Search over share of Cd replaced by Mg for ZnCdO2 (P3m1). Goal: lattice parameter a = 3.44 Å within 0.01 Å. Runs: PBE, the unnamed code. Runs are available only at 0, 33.3, 66.7 and 100 %.

First run at 100 % gives 3.30 Å.
Result of the first run is below the target. That run already sat at the limit of the range, so the search can only move one way. 66.7 % gives 3.35 Å.
Estimate by straight line: 7 %. Next run at 0 %: 3.43 Å.
Result 3.43 Å at 0 %, within tolerance. Search ends.